# HfTiMo2Si4 (Pmm2): solving for the pressure that yields a given density

We want to find the pressure at which HfTiMo2Si4 (Pmm2) has a density of 7.519 g/cm³, give or take 0.010 g/cm³. The runs use PBEsol in GPAW. The settings available for a run are 0, 1.5, 3, 4.5 and 6 GPa, and nothing in between.

Our first setting is 3 GPa, which gives 7.403 g/cm³.

Running 4.5 GPa next gives 7.464 g/cm³. This setting was chosen because the value was too low and pressure raises the density.

A straight line through the last two runs reaches the target at about 5.9 GPa. The nearest available setting is 6 GPa, which gives 7.523 g/cm³.

The run at 6 GPa gives 7.523 g/cm³, which is close enough to 7.519 g/cm³. That completes the search in three runs.

For reference, here are all of the runs from this section in the order they were made.

```
pressure (GPa),density (g/cm³)
3,7.403
4.5,7.464
6,7.523
```